Which of 14 crystals that contain lithium has a formation energy of -1.6251 eV/atom, within 0.1000 eV/atom? We calculate the formation energy for one candidate at a time, with r2SCAN in VASP 6.6.1.

For each candidate, earlier calculations provide the mean nearest-neighbour distance. We list these values below.

| candidate | structure | mean nearest-neighbour distance (Å) |
|---|---|---|
| Li2BiSbO4 | Pmma | 2.1395 |
| LiBe2Ge2 | P4/nmm | 2.3854 |
| Li2TiO3 | C2/c | 1.9830 |
| LiLaHfTiO6 | F-43m | 2.1180 |
| Li3ZnAg4 | Im-3m | 2.7016 |
| Ca2LiReO6 | Fm-3m | 2.0495 |
| LiTi2BiO6 | R3 | 1.9410 |
| LiAgBi2I8 | C2/m | 3.0501 |
| NaLiTe2 | P6_3/mmc | 2.9963 |
| LiSiBS4 | I-4 | 2.0336 |
| LiBi | CsCl type | 3.1148 |
| Li3SbTe4 | Cmmm | 2.9853 |
| LiSbSe2 | R-3m | 2.8314 |
| Rb2LiLuCl6 | R-3m | 2.7285 |

Earlier data on crystals that contain lithium show a trend. Those with a larger mean nearest-neighbour distance mostly also have a higher formation energy. We let this trend guide the search.

The search begins with NaLiTe2, at a formation energy of -0.8220 eV/atom.

The result lies above the target. The next candidate needs a smaller mean nearest-neighbour distance. We take Li3ZnAg4 (2.7016 Å) and get -0.1741 eV/atom.

Here the guide does not hold. Li3ZnAg4 moves away from the target, so the mean nearest-neighbour distance is not the whole story. We go on. We need a lower value, so we move to a smaller mean nearest-neighbour distance. LiLaHfTiO6 has 2.1180 Å and gives -3.3822 eV/atom.

The linear estimate gives a mean nearest-neighbour distance of about 2.4376 Å. Of the crystals left, LiBe2Ge2 lies nearest, at 2.3854 Å. We get -0.0117 eV/atom.

A straight line through the two latest results points to a mean nearest-neighbour distance near 2.2574 Å. The remaining candidate closest to this is Li2BiSbO4 (2.1395 Å). The calculation yields -1.5661 eV/atom.

This crystal fits the target of -1.6251 eV/atom. We end the search here.